Finding the biaxial strain in the (001) plane that gives Mo4TeSe7 (Pm) a chosen mean nearest-neighbour distance

For Mo4TeSe7 (Pm), which biaxial strain in the (001) plane gives a mean nearest-neighbour distance of 2.544 Å, to within 0.002 Å? Calculations with PBE+D3(BJ), run in VASP 6.6.1, will tell us. The runs are restricted to 0, +1.5, +3 and +4.5 %, and no other settings can be used.

We start at +3 %, which gives 2.563 Å. The value so far is too high. Since stretching a crystal usually moves its atoms apart, the next setting should be +1.5 %, which gives 2.553 Å. From a straight line through the two most recent points, the target lies near +0.2 %. At 0 %, the nearest available setting, the result is 2.543 Å. That is within the tolerance, so the search finishes after three runs.